Tuning the mean nearest-neighbour distance of Hf4Se3S5 (single layer) by biaxial strain in its plane

I sought the biaxial strain in its plane at which the mean nearest-neighbour distance of Hf4Se3S5 (single layer) comes to 2.5666 Å with a tolerance of 0.0020 Å, running SevenNet-0 calculations in SevenNet at several settings. The available data are limited to the settings -2.4, -1.2, 0, +1.2 and +2.4 %.

A first calculation at 0 % yields 2.5827 Å. It is known that stretching a crystal usually moves its atoms apart. With the current value too high, this points me towards −1.2 %, where the result is 2.5739 Å. From the last two runs, a linear estimate puts the target at roughly −2.2 %. At −2.4 %, the nearest available setting, the result is 2.5657 Å. The result falls within the tolerance, and three runs were enough to reach it.